## Finding the biaxial strain in the (001) plane that gives ZrTiPb2O6 (Amm2) a chosen mean nearest-neighbour distance

At which biaxial strain in the (001) plane does the mean nearest-neighbour distance of ZrTiPb2O6 (Amm2) come to 2.016 Å, within 0.001 Å? We determine this with PBEsol in VASP. Only the settings 0, +1.5, +3 and +4.5 % are open to calculation.

At +4.5 %, the first run yields 2.029 Å. The current result is too high. It is known that stretching a crystal usually moves its atoms apart. The search accordingly steps to +1.5 %, where the value becomes 2.018 Å.

Continuing in the same direction, we calculate at 0 % and get 2.013 Å. The target of 2.016 Å lies between the results for 0 % and +1.5 %, two neighbouring settings, but neither result falls within the tolerance. The closer of the two is +1.5 %, with 2.018 Å. A straight line between both results reaches the target at about +0.9 %.